# On the dependence of the basal-plane Drude plasma energy of NbH2 (fluorite) on strain along [001] under uniaxial stress

Calculations with r2SCAN, run in the unnamed code, are used to locate the strain along [001] under uniaxial stress at which the basal-plane Drude plasma energy of NbH2 (fluorite) comes to 6.236 eV, with a tolerance of 0.020 eV. Calculations are available at -2.4, -1.2, +1.2 and +2.4 % and at no other settings.

We begin at -1.2 %, where the calculation yields 6.174 eV.

Because one result cannot indicate the direction, and this one lies below the target, a second point at +1.2 % is calculated. It comes out at 5.956 eV.

A linear estimate from the last two results puts the target near -1.9 %. The closest setting that can be used is -2.4 %, where the result is 6.249 eV.

The target of 6.236 eV is thereby met within the tolerance, after three runs in all.